This section searches 11 crystals of two elements for one with a volume per atom of 15.8 Å³, to within 0.5 Å³. Candidates are calculated one at a time with PBE in the unnamed code. The table below lists the candidates together with their mean atomic mass, which is already known.

| candidate | structure | mean atomic mass (u) |
|---|---|---|
| AlIn | CsCl type | 70.9 |
| TiO2 | P2_1/c | 26.6 |
| Ni3Pd | P4/mmm | 70.6 |
| CoSi2 | fluorite | 38.4 |
| Ti3Ag | Cu3Au type | 62.9 |
| TiNi | P4/mmm | 53.3 |
| SiSn3 | P3m1 | 96.1 |
| V2H | C2/m | 34.3 |
| Cu2Te | Cmcm | 84.9 |
| WB | I4_1/amd | 97.3 |
| RuSb2 | Pnnm | 114.9 |

Among crystals of two elements, earlier results show that those with a higher mean atomic mass mostly also have a larger volume per atom. This trend guided the choice of candidates.

Starting with Cu2Te, the calculated volume per atom is 21.3 Å³. The value exceeds the target, and the search therefore moves to a lower mean atomic mass. For Ti3Ag, with a mean atomic mass of 62.9 u, the result is 17.2 Å³. A straight line through the last two results puts the target at a mean atomic mass of about 55.4 u. Of the remaining candidates, TiNi comes nearest, with 53.3 u, and it gives 13.5 Å³. Within the three runs that were made, no crystal reached the target. The remaining window for the mean atomic mass, bounded by 53.3 u below and 62.9 u above, follows from the results and from the rule that directed the search, and none of the untried candidates lies inside it. The nearest value obtained was that of Ti3Ag, 17.2 Å³.